Find, with PBE in the unnamed code, the biaxial strain in the plane normal to [001] that gives SrTiO3 (cubic perovskite) a minimum direct gap of 2.10 eV within 0.01 eV. Only the settings 0, +0.6, +1.2, +1.8, +2.4 and +3 % are available for runs.

The run at 0 % comes out at 2.20 eV. With the extreme setting the value is too high, which leaves settings on one side only. +1.8 % comes next and gives 2.12 eV. A straight line through the last two runs reaches the target near +2.25 %. The nearest available setting, +2.4 %, gives 2.10 eV. The target of 2.10 eV is met within the tolerance, and the search stops here.